This search goes through 9 crystals of space group R32 looking for a band gap of 4.382 eV (tolerance 0.200 eV). Each candidate is calculated on its own, using MS2 in GPAW. Before these calculations, all structures had been relaxed with PBEsol. The mean atomic mass of each candidate is already known:

```
candidate  mean atomic mass (u)
AlGaO3                       29
Mg5Au                        53
LaYAl2O6                     38
YAl2GaO6                     31
LaLuAl2O6                    46
AlInO3                       38
Ta2CuAgO6                    63
Mg5Pb                        55
ScGaO3                       33
```

The choice is guided by earlier results for crystals of space group R32, where a higher mean atomic mass mostly came with a smaller band gap.

1. The first run is Mg5Pb, giving 0.000 eV.
2. That falls short. Trying a lower mean atomic mass with AlGaO3 (29 u) gives 4.359 eV.

So this crystal is the one the search was after. Done after two runs.